# Finding the strain along [0001] under uniaxial stress that gives Al2GaIn3N6 (P3m1) a chosen volume per atom

The question here is at which strain along [0001] under uniaxial stress the volume per atom of Al2GaIn3N6 (P3m1) reaches 13.015 Å³, within 0.008 Å³. I answered it with PBEsol calculations in VASP. The set of possible settings is -3, -2, -1 and 0 %, and no others can be run.

I started at 0 %. This gives 13.077 Å³.

So far the result is too high. Since stretching a crystal usually gives it more volume, the next setting should be -1 %. The run with -1 % gives 13.021 Å³.

The result matches 13.015 Å³ within the tolerance. So the search stops after two runs.